The aim is to identify, among 9 crystals of space group P6/mmm, a crystal whose density is 13.74 g/cm³ within 0.30 g/cm³. Candidates are calculated sequentially with r2SCAN+rVV10, using the unnamed plane-wave code. The mean atomic mass of each candidate is already known and is listed below.

| candidate | mean atomic mass (u) |
|---|---|
| LaZn3C2 | 60 |
| YZn3C2 | 52 |
| ScZn3C2 | 44 |
| NbSi2 | 50 |
| CuC6 | 19 |
| AgC6 | 26 |
| Ti | 48 |
| LaPd5 | 112 |
| LaIr3Ge2 | 143 |

Earlier results for crystals of space group P6/mmm show that those with a higher mean atomic mass mostly have a higher density. This guides the choice of candidates.

The first calculation, for NbSi2, gives 5.70 g/cm³. With the value too low, the next choice is LaPd5, whose mean atomic mass of 112 u is higher. The calculation gives 10.22 g/cm³. As the result lies below the target, LaIr3Ge2 is chosen next for its higher mean atomic mass of 143 u. It yields 13.59 g/cm³. This meets the target: LaIr3Ge2 gives 13.59 g/cm³, after three runs.